Finding the pressure that gives CoPd (R-3m) a chosen lattice parameter c

For CoPd (R-3m), a lattice parameter c of 12.70 Å is targeted, with a tolerance of 0.01 Å. The pressure is varied, and each setting is calculated with SevenNet-l3i5 in SevenNet. Each calculation must use one of the settings 0, 3, 6, 9 and 12 GPa. Settings outside this list are not available.

The search begins at 0 GPa, which gives 12.90 Å.

The last result was too high. The correction follows from the fact that pressure usually shortens the lattice parameters. The next run was made at 6 GPa. This gave 12.76 Å.

A straight line through the last two runs reaches the target at about 8.6 GPa. The nearest available setting is 9 GPa, which gives 12.70 Å.

With this result, the target of 12.70 Å is met within the tolerance. The search is complete.

The table below lists every run described above, in the order in which it was made.

```
pressure (GPa)  c (Å)
0               12.90
6               12.76
9               12.70
```